Identifying a crystal with a prescribed ionisation energy among films that contain selenium

To find a crystal among 12 films that contain selenium whose ionisation energy equals 4.998 eV within 0.070 eV, we calculated the ionisation energy candidate by candidate using r2SCAN in GPAW.

The candidates and their mean nearest-neighbour distance, taken from earlier calculations, are summarised in the following table.

| candidate | crystal structure | film | mean nearest-neighbour distance (Å) |
|---|---|---|---|
| InCuSeS(010) | Cc | 11.9 Å | 2.3550 |
| Cd2SeS(100) | Pmn2_1 | 4.2 Å | 2.4941 |
| Ga2SeS(110) | Pmn2_1 | 10.4 Å | 2.3371 |
| MgSe(11-20) | wurtzite | 10.5 Å | 2.5284 |
| ZnCd2TeSe2(11-20) | P3m1 | 8.8 Å | 2.5385 |
| SrMgSe2(110) | P4/mmm | 14.8 Å | 2.8356 |
| PbSe(001) | rock salt | 15.4 Å | 2.9480 |
| LiGaSe2(110) | I-42d | 10.4 Å | 2.4055 |
| CaSe(110) | rock salt | 10.4 Å | 2.9010 |
| TlSe(101) | I4/mcm | 10.8 Å | 2.7546 |
| CdPbSeS(11-20) | P3m1 | 6.1 Å | 2.6036 |
| InCuSe2(110) | I-42d | 6.1 Å | 2.4172 |

Among films that contain selenium, earlier results indicate that a larger mean nearest-neighbour distance is mostly accompanied by a lower ionisation energy. This relation was used to select the next candidate.

1. The initial calculation, for InCuSeS(010), gives 5.147 eV.
2. The value exceeds the target, and we therefore selected LiGaSe2(110), whose mean nearest-neighbour distance of 2.4055 Å is larger. Its calculation gives 6.274 eV.
3. Contrary to the rule of thumb, the result for LiGaSe2(110) moved away from the target, indicating that the mean nearest-neighbour distance is not the sole factor, and the search continued with the remaining candidates. As the value lies above the target, the search continued with SrMgSe2(110), which has a larger mean nearest-neighbour distance of 2.8356 Å and gives 4.654 eV.
4. Going by a linear estimate through the last two results, the target lies at a mean nearest-neighbour distance near 2.7443 Å. Among the remaining crystals, TlSe(101) is closest with 2.7546 Å, and it gives 5.034 eV.

The crystal thus meets the target of 4.998 eV within the tolerance and is the one the search was aimed at.